Finding a crystal with a given formation energy among crystals that contain sulfur

Calculations with PBEsol in Quantum ESPRESSO 7.5 are used to search 13 crystals that contain sulfur. The target is a formation energy of -0.709 eV/atom, with a tolerance of 0.050 eV/atom. One candidate is calculated at a time. Each candidate is listed with its mean atomic mass, which is known beforehand.

| candidate | mean atomic mass (u) |
|---|---|
| Ba2Fe2S2OF2 (I4/mmm) | 56.1 |
| Zn5CdS6 (P3m1) | 52.6 |
| RbCu3S2 (C2/m) | 56.7 |
| Ga5Te3S2 (I4/mmm) | 79.6 |
| NbS (NiAs type) | 62.5 |
| Mg6Cd2SeS7 (Cm) | 42.1 |
| Zn2Cd2SeS3 (P3m1) | 66.3 |
| CaFe2S2O (Pmmn) | 38.6 |
| Au2S3 (Fdd2) | 98.0 |
| TlCo2S2 (I4/mmm) | 77.3 |
| InCu6AuS4 (R-3) | 68.4 |
| Zn3Cd5S8 (Cm) | 63.4 |
| MgZn3HgS5 (R3m) | 58.1 |

We draw on earlier results for crystals that contain sulfur. In these, a higher mean atomic mass usually comes with a higher formation energy. The search is guided accordingly.

First, NbS is calculated. Its formation energy is -1.125 eV/atom.

This is too low. The next candidate should have a higher mean atomic mass. We take Ga5Te3S2, with a mean atomic mass of 79.6 u. It gives -0.274 eV/atom.

Drawing a straight line through the last two points, we expect the target at a mean atomic mass of roughly 70.9 u. We take InCu6AuS4 (68.4 u), the nearest remaining. The result is 0.028 eV/atom.

The rule of thumb fails for InCu6AuS4. Its result lies further from the target. So the mean atomic mass is only a partial guide, and the search continues. To bring the value down, we pick a crystal with a lower mean atomic mass, Zn3Cd5S8 at 63.4 u. It gives -0.687 eV/atom.

The result matches the target of -0.709 eV/atom. This crystal is the one sought.